Screening sheets that contain sulfur for a target minimum direct gap

This study searches among 12 sheets that contain sulfur for one with a minimum direct gap of 1.42 eV, to within 0.05 eV, calculating candidates one by one with r2SCAN+D3(BJ) in VASP 6.6.1. Earlier calculations provide the mean nearest-neighbour distance for every candidate. These values are collected in the following table.

```
candidate                      form  mean nearest-neighbour distance (Å)
W3TeSe2S3              single layer                                 2.47
Mo2TeSe2S              single layer                                 2.49
WMoSeS3                    3 layers                                 2.42
ZrSn2S6                single layer                                 2.56
Hf4TiSnS12             single layer                                 2.50
GaInSeS     turned 180°, Se over In                                 2.49
Cu2WS4                     2 layers                                 2.25
SnSeS           parallel, Se over S                                 2.63
Ga4Se3S                single layer                                 2.41
CdSnS2                 single layer                                 2.54
Pd3P2S8                    2 layers                                 2.10
Sb2TeSeS                   3 layers                                 2.82
```

The search is guided by a trend seen in earlier results for sheets that contain sulfur, where a larger mean nearest-neighbour distance mostly comes with a smaller minimum direct gap.

For Sb2TeSeS, the first candidate, the result is 0.53 eV.

As the result falls short of the target, we turn to a crystal with a smaller mean nearest-neighbour distance, namely ZrSn2S6 (2.56 Å), which yields 1.78 eV.

A straight line through the last two results puts the target at a mean nearest-neighbour distance of about 2.63 Å. Of the candidates left, SnSeS (2.63 Å) comes nearest, and it gave 1.44 eV.

This is the crystal the search was looking for, so no further candidates need to be checked.